One candidate at a time, the minimum optical phonon frequency of 9 crystals of the NiAs type that contain tin is calculated with PET-MAD-S 1.6 in UPET until one comes to 81.9 cm⁻¹ within 4.0 cm⁻¹. Earlier calculations supply the mean nearest-neighbour distance for the candidates, tabulated here.

| candidate | mean nearest-neighbour distance (Å) |
|---|---|
| AlSn | 2.85 |
| GaSn | 2.91 |
| NiSn | 2.57 |
| InSn | 3.08 |
| PdSn | 2.74 |
| AuSn | 2.84 |
| RhSn | 2.68 |
| SnPb | 3.19 |
| PtSn | 2.75 |

Among crystals of the NiAs type that contain tin, a larger mean nearest-neighbour distance has mostly gone with a lower minimum optical phonon frequency in earlier results. The choice follows this.

The search starts with AuSn, which gives 47.1 cm⁻¹.

As the value is below the target, RhSn is chosen next for its smaller mean nearest-neighbour distance of 2.68 Å. It yields 137.2 cm⁻¹.

A straight line through the last two results puts the target at a mean nearest-neighbour distance of about 2.78 Å. Of those left, PtSn comes nearest (2.75 Å) and gives 80.9 cm⁻¹.

The search ends with this crystal, which meets the target after three runs.